### Search among crystals of space group Pm for a given minimum optical phonon frequency

The aim is to find which of 10 crystals of space group Pm has a minimum optical phonon frequency of 19 cm⁻¹, within 3 cm⁻¹. The minimum optical phonon frequency is calculated with MACE-MPA-0 in MACE 0.3.16, one candidate at a time.

Each candidate's volume per atom, as obtained in earlier calculations, is given in the table.

<table>
<tr><th>candidate</th><th>volume per atom (Å³)</th></tr>
<tr><td>NiPdRu6Si4</td><td>13.00</td></tr>
<tr><td>MgHg3Se4</td><td>30.04</td></tr>
<tr><td>InCu3Ag2Sn2</td><td>18.77</td></tr>
<tr><td>Ni4SiSn3</td><td>15.74</td></tr>
<tr><td>ZnGa2In2CdO8</td><td>12.74</td></tr>
<tr><td>MnFe3B4</td><td>7.80</td></tr>
<tr><td>MgZn2CuO4</td><td>12.25</td></tr>
<tr><td>WPbO5</td><td>14.47</td></tr>
<tr><td>HfNb2NiSi4</td><td>14.98</td></tr>
<tr><td>TiTaTe2Se2</td><td>27.56</td></tr>
</table>

Earlier results for crystals of space group Pm show that those with a larger volume per atom mostly have a lower minimum optical phonon frequency, which guides the choice. WPbO5 comes first and gives 37 cm⁻¹. To lower the result, InCu3Ag2Sn2 is chosen for its larger volume per atom of 18.77 Å³. It gives 35 cm⁻¹. The value is above the target. A candidate with a larger volume per atom, TiTaTe2Se2 at 27.56 Å³, gives 65 cm⁻¹. The result for TiTaTe2Se2 moved away from the target, against the rule of thumb, so the volume per atom does not decide alone. The search continues. To lower the result, MgHg3Se4 is chosen for its larger volume per atom of 30.04 Å³. It gives 19 cm⁻¹. With the target of 19 cm⁻¹ met within tolerance, this crystal ends the search. In total, four runs were made.